Searching among crystals that contain aluminium for a crystal with a target volume per atom

The task is to find, among 14 crystals that contain aluminium, one with a volume per atom of 31.25 Å³ ± 0.60 Å³. Candidates are calculated one after another with PBEsol in GPAW. The mean atomic mass of each candidate is already known and is listed below.

```
candidate	mean atomic mass (u)
Al2Ge2O7 (C2/c)	28.3
AlGaCdTe4 (I-4)	102.8
AlCuO2 (P3m1)	30.6
BaZrAl2O6 (R32)	37.9
Mn2AlGaGe2 (P4mm)	58.6
AlCu (P-1)	45.3
AlGa3Te2Se2S2 (P1)	71.3
Al3Ga5As8 (Cm)	64.3
Al3CdPd2 (Fmm2)	67.7
AlBiSe3 (R3c)	94.6
ScAlO3 (Imma)	24.0
Al4CoNi3 (Im-3m)	42.9
TaNbAl4 (P2)	63.6
ScAlAs2 (I4_1/amd)	55.4
```

Among crystals that contain aluminium, a higher mean atomic mass has mostly gone together with a larger volume per atom in earlier results. The search uses this as a guide.

1. We start with TaNbAl4. Its volume per atom comes out as 16.30 Å³.
2. The result lies below the target, which points to a higher mean atomic mass. The next candidate is AlGaCdTe4, with 102.8 u, and it gives 31.49 Å³.

This meets the target: AlGaCdTe4 gives 31.49 Å³. In all, two runs were needed.